**Target mean nearest-neighbour distance of BaSrTi2O6 (P4/mmm): determination of the pressure**

The pressure is sought at which BaSrTi2O6 (P4/mmm) has a mean nearest-neighbour distance of 2.134 Å within 0.002 Å. Each run is a PBE calculation in VASP. The choice of setting is restricted to 0, 3, 6 and 12 GPa.

The search begins at 0 GPa, giving 2.146 Å. Because pressure usually brings the atoms closer together, a value that is too high calls for a move to 6 GPa. That setting gives 2.122 Å. A linear estimate from the last two runs puts the target near 3.0 GPa. The closest setting available is 3 GPa, which gives 2.133 Å. The result is within the tolerance, so the search stops here, after three runs.